## A crystal among films with (11-20) faces that contain selenium with the target band gap

To find which of 11 films with (11-20) faces that contain selenium has a band gap within 0.090 eV of 1.541 eV, I calculated the candidates in turn with PBEsol, using the unnamed code. The table below lists the mean nearest-neighbour distance of each candidate, which I took from earlier calculations.

| candidate | crystal structure | film | mean nearest-neighbour distance (Å) |
|---|---|---|---|
| Pb5Te2Se2S(11-20) | R3m | 8.8 Å | 2.857 |
| SnTeSe(11-20) | P3m1 | 10.3 Å | 2.741 |
| SnPb4Se5(11-20) | R-3m | 6.4 Å | 2.811 |
| CdPbSeS(11-20) | R3m | 8.3 Å | 2.592 |
| BeCdHgSe3(11-20) | P3m1 | 4.1 Å | 2.361 |
| CdHgTeSe(11-20) | R3m | 4.5 Å | 2.620 |
| K2SeBr2O5(11-20) | – | 12 Å, Se at the surface | 1.958 |
| Zn5Te2Se2S(11-20) | R3m | 8.1 Å | 2.417 |
| Hg2TeSe(11-20) | P3m1 | 4.5 Å | 2.603 |
| ZnHg4Te4Se(11-20) | R3m | 4.5 Å | 2.644 |
| MgZnSe2(11-20) | R3m | 8.2 Å | 2.432 |

I chose with one rule in mind: for films with (11-20) faces that contain selenium, earlier results show the mean nearest-neighbour distance and the band gap mostly move in opposite directions, so a larger mean nearest-neighbour distance points to a smaller band gap.

I started with SnPb4Se5(11-20), whose band gap came out at 0.000 eV.

Too low. Next I took BeCdHgSe3(11-20), whose mean nearest-neighbour distance is smaller (2.361 Å), and got 2.010 eV.

The last two points, on a straight line, suggest a mean nearest-neighbour distance of about 2.466 Å. Among those left, MgZnSe2(11-20) is nearest with 2.432 Å. It came out at 2.263 eV.

MgZnSe2(11-20) went the wrong way, contrary to what I expected from its mean nearest-neighbour distance. So mean nearest-neighbour distance is only part of the picture, and I continued. A larger mean nearest-neighbour distance should bring the value down, so ZnHg4Te4Se(11-20) is chosen, with 2.644 Å. Its result is 1.389 eV.

A straight line through the last two results puts the target at a mean nearest-neighbour distance of about 2.607 Å. Of the crystals left, Hg2TeSe(11-20) comes nearest (2.603 Å), and it gave 1.502 eV.

So this is the crystal I was looking for, and I stopped after five runs.